Calculations with HSE06@PBE in GPAW were used to determine at which strain along a shortest lattice vector under uniaxial stress the minimum direct gap of CdSnSe2 (single layer) comes to 2.17 eV, within 0.02 eV. The calculations start from structures that had already been relaxed with r2SCAN. Runs are available at 0, +0.75, +1.5 and +3 % and at no other settings, which means the setting in question can only be one of these.

Starting at 0 %, the calculation gives 2.38 eV.
With the first run placed at an extreme setting and its result too high, the remaining choices all lay on one side of it. The search therefore continued with +0.75 %, and the result there was 2.31 eV.
The last step went in the right direction but not far enough, so the next run goes further, to +3 %, and gives 2.12 eV.
Since the results at +0.75 % and +3 % bracket the target, +1.5 %, which lies between them, is tried next. It gives 2.24 eV.
The search ended without a setting inside the tolerance. Between the neighbouring settings +1.5 % and +3 %, the results bracket 2.17 eV, yet both miss it by too much. The closest is +3 % with 2.12 eV, while linear interpolation places the target near +2.38 %.